For LuNiSb (half-Heusler), we vary the pressure until the volume per atom matches 18.80 Å³ to within 0.06 Å³, calculated with r2SCAN in GPAW 26.7.0. Calculations are available only at 0, 2, 4 and 8 GPa.

The first run, at 0 GPa, gives 20.06 Å³.

4 GPa is chosen next because the value is too high and pressure lowers the volume per atom. This run gives 19.38 Å³.

From a straight line through the last two runs, the target lies near 7.4 GPa. Running at the nearest setting, 8 GPa, yields 18.80 Å³.

No further adjustment is required, as this result meets the tolerance.

Below, the runs appear in the order in which they were made.

| pressure (GPa) | volume per atom (Å³) |
|---|---|
| 0 | 20.06 |
| 4 | 19.38 |
| 8 | 18.80 |